At which biaxial strain in the (001) plane does the minimum direct gap of Si4GeC5 (I-4m2) come to 1.592 eV, within 0.010 eV? This is determined by calculations with PBE in VASP. Calculations are restricted to the settings 0, +0.8, +1.6 and +2.4 %.

The initial calculation is made at +0.8 % and returns 1.560 eV.

The result lies below the target. A second run at 0 % is made to find the direction and yields 1.585 eV.

This is within tolerance of the target, and the search ends.